Candidates: 9 crystals of space group Pm. Wanted: a minimum direct gap of 2.90 eV, allowing 0.10 eV. Each is calculated in turn with AM05 in SIESTA 5.4.2. These calculations use geometries relaxed earlier with PBE.

Known mean atomic mass for all candidates:

```
candidate   mean atomic mass (u)
Si5GeN8                     23.2
Si5PbN8                     32.8
Si2GeN4                     26.4
Al2GaBN4                    23.8
ZrSi5N8                     24.6
BeCd2HgTe4                 118.1
Al3BN4                      18.5
Al3SbAs2                    58.8
HfSi5N8                     30.8
```

Guide for the search: among crystals of space group Pm, the mean atomic mass and the minimum direct gap have mostly moved in opposite directions in earlier results, a higher mean atomic mass going with a smaller minimum direct gap. Started with Al2GaBN4. Its minimum direct gap comes out at 3.27 eV. The value is too high, so the next pick has a higher mean atomic mass. Si5PbN8, with 32.8 u, gives 1.77 eV. From a linear estimate the target should lie at a mean atomic mass of about 26.0 u. The nearest candidate still untried is Si2GeN4, at 26.4 u, which gives 3.68 eV. The last two results, joined by a straight line, meet the target at a mean atomic mass of about 29.0 u. Of the remaining crystals, HfSi5N8 (30.8 u) is closest. It gives 2.89 eV. Match found: this is the crystal that was looked for. Search closed.